Problem: at which biaxial strain in the (0001) plane does the density of TaNbC2 (P-6m2) reach 9.487 g/cm³, within 0.020 g/cm³? Calculations with PBE in the unnamed code answer this. Runs can be done only at -0.8, 0, +0.8 and +1.6 %.

Run one is made at +0.8 % and gives 9.242 g/cm³.

Next step: -0.8 %, chosen because the value is too low and stretching a crystal usually lowers its density. This run gives 9.493 g/cm³. The search therefore ends here, after two runs, with a result close enough to 9.487 g/cm³.